I wanted to find, among 11 crystals that contain zirconium, one with a Young's modulus of 325.43 GPa give or take 10.00 GPa. Each candidate was calculated in turn with PET-OMAD-S in UPET. Here is the volume per atom for each candidate, taken from earlier calculations:

```
candidate      structure  volume per atom (Å³)
Zr8Te3SeN8          Imm2                16.002
Zr2VCN2             I4mm                11.089
ZrPdSi2           Pmn2_1                15.390
Zr4AsN3            Pm-3m                14.039
ZrTa3Nb4N8          P3m1                10.586
ZrS2              P2_1/c                19.799
Zr2Nb4C3            C2/m                14.697
Zr4AuP            P4/mcc                19.298
Zr3HfSi4Se2S2       I4mm                17.184
ZrNb7N8             C2/m                10.672
ZrSiO4              Cmmm                10.270
```

Earlier results for crystals that contain zirconium suggest that the Young's modulus is mostly lower when the volume per atom is larger. That guided my choice. First I calculated Zr2Nb4C3 and got 153.03 GPa. The value is too low, so ZrSiO4 is tried next for its smaller volume per atom of 10.270 Å³. It gives 320.29 GPa. This crystal is the one I was searching for.